For Si7Ge5 (P3m1), we look for the biaxial strain in the (10-10) plane that gives a volume per atom of 21.641 Å³ (within 0.030 Å³). Calculations with PBE in GPAW will tell us. Runs are possible at -1.5, -1, -0.5 and 0 %, and at no other setting.

The first run is at 0 %. It gives 21.816 Å³. So far the value is too high. Since stretching a crystal usually gives it more volume, the search moves to -0.5 %. That run gives 21.645 Å³. That meets the tolerance. No further runs are needed.